## Searching crystals of space group Cm for a target shear modulus

We search 10 crystals of space group Cm for a shear modulus of 58.43 GPa within 3.00 GPa, running PET-MAD-S 1.6 in UPET for one candidate after another. The table lists the mean nearest-neighbour distance of each candidate, taken from earlier calculations.

| candidate | mean nearest-neighbour distance (Å) |
|---|---|
| Si4SnC5 | 1.9074 |
| Si8GeC3 | 1.9476 |
| Al3GaIn2Sb6 | 2.6924 |
| TaNbP2 | 2.4912 |
| Ti3SeS2 | 2.4803 |
| Si2GeSn2C3 | 1.9092 |
| Si5Pb3 | 2.5271 |
| Si8GeSn6C | 2.3434 |
| Si3Pb2 | 2.5076 |
| Al2GaIn2P5 | 2.4013 |

In earlier results for crystals of space group Cm, the shear modulus is mostly lower where the mean nearest-neighbour distance is larger. The search relies on this within these crystals.

For Si5Pb3, the first candidate, the calculated shear modulus is 15.72 GPa.

The result is below the target. We move to a smaller mean nearest-neighbour distance and try Si8GeSn6C (2.3434 Å), which gives 34.00 GPa.

Since the value is too low, we choose Si8GeC3, whose mean nearest-neighbour distance is smaller at 1.9476 Å. The result is 56.78 GPa.

With this result, the sought crystal is found and the search is complete.